We looked for a minimum direct gap of 7.1 eV, within 0.1 eV, among 8 crystals of three elements. One candidate at a time was calculated with PBE0 in VASP. The calculations used structures that had previously been relaxed with PBE.

For all candidates, the mean atomic mass is known in advance, as listed below.

| candidate | mean atomic mass (u) |
|---|---|
| Pb6Se5S (P2/m) | 139.2 |
| ScAlO3 (R32) | 24.0 |
| Sc2AlN3 (P-3m1) | 26.5 |
| ZrSi3O8 (C2/m) | 25.3 |
| Al2Ga3N5 (I-4m2) | 33.3 |
| SbAsO4 (Pnna) | 43.4 |
| Al3As2P (I-4m2) | 43.6 |
| In2CdTe4 (I-4) | 121.8 |

The search is guided by a trend seen in earlier results for crystals of three elements. In these, a higher mean atomic mass is mostly accompanied by a smaller minimum direct gap.

Pb6Se5S was calculated first and gave a minimum direct gap of 1.5 eV.

With the result below the target, we turned to ScAlO3, whose mean atomic mass of 24.0 u is lower. It yielded 7.1 eV.

It is therefore the crystal that was looked for. The search required two runs.